This section determines the pressure that brings the volume per atom of GaInAsP (Pmm2) to 24.44 Å³, to within 0.07 Å³, using PET-OMat-S as implemented in UPET. Calculations are available only at the settings 0, 0.5, 1 and 2 GPa.

The search begins at 0 GPa, where the result is 25.07 Å³. It is established that pressure lowers the volume per atom. Since the value so far is too high, the search moved to 1 GPa, where the calculation gave 24.66 Å³. The last two results, joined by a straight line, point to about 1.54 GPa. Since the nearest available setting is 2 GPa, the next run is made there. It gives 24.29 Å³. The search ends without a suitable setting. The target of 24.44 Å³ falls between the results for the neighbouring settings 1 GPa and 2 GPa, yet both lie outside the tolerance. The nearest result is that of 2 GPa, at 24.29 Å³, and linear interpolation places the target at about 1.59 GPa.